This record addresses the following question: which of 10 crystals of four elements has an electronic permittivity of 5.97, within 0.08? The electronic permittivity is calculated for one candidate at a time with PBEsol in the unnamed plane-wave code.

Each candidate's band gap has already been calculated. The values are given in the table below.

| candidate | structure | band gap (eV) |
|---|---|---|
| Ba3SrCaO5 | Cm | 2.265 |
| Lu2VBiO8 | I-4 | 1.595 |
| K3NaSe2O8 | P-3m1 | 3.820 |
| Zr2HfTiO8 | I-42m | 3.467 |
| YAl2InO6 | Cm | 2.641 |
| CdSbS2Br | C2/m | 1.554 |
| MgBe3SeS3 | R3m | 1.363 |
| ZnH4SeN2 | P2_1 | 2.430 |
| Ca2Mg4TeS5 | C2/m | 1.583 |
| Li2CuPS4 | I-4 | 2.059 |

In earlier results for crystals of four elements, the electronic permittivity was mostly lower when the band gap was larger. This tendency is used to select among the candidates. Calculated first, Zr2HfTiO8 has an electronic permittivity of 5.67. Too low, so the search moves to a smaller band gap. YAl2InO6, with 2.641 eV, gives 4.06. For YAl2InO6, the value departed from the target against expectation, which indicates that the band gap is not the only relevant factor. Since the result is below target, Lu2VBiO8 is chosen for its smaller band gap of 1.595 eV. It gives 5.96. The search therefore ends with this crystal, having required three runs in total.